This section looks for a crystal among 15 films that contain selenium whose ionisation energy is 6.108 eV, give or take 0.060 eV. Candidates are calculated one by one with PBEsol in Quantum ESPRESSO 7.5.

The table below summarizes what earlier calculations give for the band gap of each candidate.

| candidate | crystal structure | film | band gap (eV) |
|---|---|---|---|
| Zn4CdTe2Se3(11-20) | R3m | 4.2 Å | 2.3 |
| Tl3AsSe3(11-20) | R3m | 4.9 Å | 1.7 |
| BiSeCl(001) | Pnma | 11.2 Å | 1.6 |
| Cd2HgSeS2(11-20) | P3m1 | 8.4 Å | 1.2 |
| ZnBe3Se2S2(11-20) | R3m | 7.2 Å | 2.5 |
| InAgSeS(11-20) | R3m | 3.8 Å | 2.5 |
| Ca2Ge2Te3Se3(010) | Cm | 7.2 Å | 0.5 |
| Zn4TeSe3(10-10) | – | 14 Å, Te at the surface | 1.0 |
| ZrGeSeO3(001) | – | 10 Å, Se at the surface | 0.3 |
| Cd5TeSe2S2(100) | I-4m2 | 4.3 Å | 1.6 |
| Sb2TeSeS(010) | P2_1/m | 8.1 Å | 1.1 |
| KTiSe2(11-20) | R3m | 3.7 Å | 0.3 |
| Zn6Te5Se(100) | C2 | 19.1 Å | 1.4 |
| Ge2TeSe(11-20) | R3m | 10.1 Å | 0.5 |
| Sb4Te5Se(010) | C2/m | 4.2 Å | 1.1 |

Looking at earlier results for films that contain selenium, a larger band gap usually comes with a higher ionisation energy. The search makes use of this.

1. Our first calculation, for KTiSe2(11-20), yields 3.513 eV.
2. The last result is too low, which points to a crystal with a larger band gap. For InAgSeS(11-20), with 2.5 eV, we get 6.114 eV.

This is the crystal we were looking for, so the search stops here.